Using PBE in GPAW, we look for the strain along [100] under uniaxial stress that brings the transverse strain of PdGe (Pnma) to −0.41 %, within 0.04 %. The runs are restricted to -1, -0.5, +0.5 and +1 %. No other settings can be used.

Starting at +0.5 %, the result is −0.22 %.
The current value is too high. It is known that a crystal that is stretched in one direction usually shrinks across it, so +1 % is the sensible next step. The run at +1 % gives −0.43 %.
The result lies within the tolerance, which ends the search after two runs.